# Tuning the mean nearest-neighbour distance of CuBS2 (I-42d) by biaxial strain in the (001) plane

This entry determines, by PET-OMAD-S calculations in UPET, the biaxial strain in the (001) plane at which CuBS2 (I-42d) attains a mean nearest-neighbour distance of 2.029 Å within 0.002 Å. Only the settings -2.4, -1.2, 0, +1.2 and +2.4 % are open to calculation.

The run at 0 % comes first and gives 2.014 Å. The value so far is too low. Since stretching a crystal usually moves its atoms apart, I move to +1.2 %, which gives 2.021 Å. The linear estimate through the last two points is +2.6 %. Taking the nearest available setting, +2.4 %, I obtain 2.029 Å. This result lies close enough to 2.029 Å, and the search ends after three runs.